We have 11 crystals of space group I-42d that contain oxygen and want one whose lattice parameter a is 8.666 Å, give or take 0.010 Å. We calculate the lattice parameter a for one candidate after another with PBE+U in VASP 6.6.1. For each candidate, the mean atomic mass is already known. Here it is:

```
candidate   mean atomic mass (u)
K5MnFe2O6                     33
Cs5MnFe2O6                    66
Rb5FeCo2O6                    50
K5Mn2FeO6                     33
K5FeCo2O6                     33
Rb3K2Mn3O6                    43
K5VFe2O6                      32
Rb4KFe3O6                     46
Rb5Mn3O6                      49
Rb5Fe3O6                      49
Cs5FeNi2O6                    67
```

Here the mean atomic mass helps us. For crystals of space group I-42d that contain oxygen, earlier results show that a higher mean atomic mass mostly means a larger lattice parameter a, so we pick candidates accordingly.

We start with K5Mn2FeO6, and its lattice parameter a comes out at 8.691 Å. That is too high, so we pick a crystal with a lower mean atomic mass: K5VFe2O6, at 32 u, which gives 8.660 Å. This crystal fits 8.666 Å, and the search ends here after two runs.